The task is to pick from 11 crystals that contain selenium the one whose minimum direct gap comes within 0.100 eV of 1.379 eV. Calculations with HSE06 in VASP 6.6.1 are run for one candidate at a time. The calculations were done on structures relaxed beforehand with a separate method, PBE. The table below gives the mean atomic mass of each candidate, which is known in advance.

```
candidate      structure  mean atomic mass (u)
Ge4PbTe3Se2         I4mm                   104
ZnIn2Se4           I-42m                    87
CdSnSeS             Pmm2                    86
MgZn2Te2Se          P3m1                    82
BeSe         zinc blende                    44
Cd2SeS             P-4m2                    84
MnSe           NiAs type                    67
TaCu3Se4           P-43m                    86
MgCd2Te2Se          P3m1                    97
Ge2Sn4Te5Se         P3m1                   111
MgPb2SeS2           Imm2                    97
```

For crystals that contain selenium, earlier results indicate that mean atomic mass and minimum direct gap mostly run against each other. A higher mean atomic mass tends to mean a smaller value of minimum direct gap, and we let this steer the search. First we calculate ZnIn2Se4 and obtain a minimum direct gap of 1.695 eV. We are above the target and therefore move to a higher mean atomic mass. For MgCd2Te2Se, at 97 u, we find 1.349 eV. With this result the search ends, since the crystal matches the target of 1.379 eV.